### Which of the crystals that contain molybdenum meets the mean nearest-neighbour distance requirement

We look for a crystal with a mean nearest-neighbour distance of 2.438 Å, within 0.030 Å, among 10 crystals that contain molybdenum. Candidates are calculated one at a time with PBE, using VASP.

Each candidate's mean atomic mass is already available and is shown in the table below.

| candidate | structure | mean atomic mass (u) |
|---|---|---|
| MoB2 | R-3m | 39 |
| TiMoSnTe6 | Cm | 114 |
| Ti3MoSi4 | Pm | 44 |
| NbMo3N4 | P-3m1 | 55 |
| Mo3N2 | R3m | 63 |
| La2Al8Mo | P4/mmm | 54 |
| TaNbMo3 | R3m | 112 |
| NiMo | CsCl type | 77 |
| MoSiO4 | Cmmm | 31 |
| NbMo3 | P4/mmm | 95 |

Among crystals that contain molybdenum, a higher mean atomic mass has mostly gone together with a larger mean nearest-neighbour distance in earlier results, and the search uses this to choose the next candidate.

The search begins with TaNbMo3. Its mean nearest-neighbour distance is 2.754 Å. Since the value is too high, the next choice is NiMo, with a lower mean atomic mass of 77 u. The result is 2.593 Å. A linear estimate puts the target at a mean atomic mass of about 43 u. Of the remaining crystals, Ti3MoSi4 comes closest with 44 u, and its calculation gives 2.475 Å. A linear estimate from the last two results places the target near a mean atomic mass of 34 u. The closest remaining candidate is MoSiO4 (31 u), which gives 1.829 Å. From the last two results, a straight line reaches the target at a mean atomic mass of roughly 43 u. The remaining candidate closest to this is MoB2, at 39 u, and it gives 1.938 Å. Summary of the search: no match was found. The mean atomic mass of the wanted crystal is expected to lie between 39 u and 44 u, based on the values obtained so far and the selection rule. The untried candidates all fall outside this range. The closest computed value is 2.475 Å, for Ti3MoSi4.